Question: which of these 8 films with (11-20) faces reaches an electron affinity of 1.76 eV, within 0.10 eV? I answer it by calculating candidates one by one with r2SCAN in VASP 6.6.1. I did not relax the structures again, as this had been done beforehand with PBEsol.

Earlier calculations give the band gap of each candidate, as listed below.

```json
[
  {"candidate": "AlInAsP(11-20)", "crystal structure": "R3m", "film": "10.2 Å", "band gap (eV)": 1.18},
  {"candidate": "SrCa4S5(11-20)", "crystal structure": "R-3m", "film": "4.0 Å", "band gap (eV)": 3.34},
  {"candidate": "Al2PN(11-20)", "crystal structure": "P3m1", "film": "6.9 Å", "band gap (eV)": 1.99},
  {"candidate": "MgBeO2(11-20)", "crystal structure": "P3m1", "film": "13.5 Å", "band gap (eV)": 4.03},
  {"candidate": "CdPbSeS(11-20)", "crystal structure": "R3m", "film": "8.0 Å", "band gap (eV)": 1.89},
  {"candidate": "ZnHgS2(11-20)", "crystal structure": "–", "film": "8 Å, S at the surface", "band gap (eV)": 1.78},
  {"candidate": "GeSn(11-20)", "crystal structure": "wurtzite", "film": "4.3 Å, H-capped", "band gap (eV)": 2.69},
  {"candidate": "AlGa4P5(11-20)", "crystal structure": "R3m", "film": "7.7 Å", "band gap (eV)": 1.49}
]
```

I choose using a trend from earlier results for films with (11-20) faces: where the band gap is larger, the electron affinity is mostly smaller. For GeSn(11-20), my first candidate, I obtain 2.81 eV. Too high. I move to a larger band gap and choose SrCa4S5(11-20) (3.34 eV), which gives 1.71 eV. The result for SrCa4S5(11-20), 1.71 eV, reaches the target of 1.76 eV after two runs in total.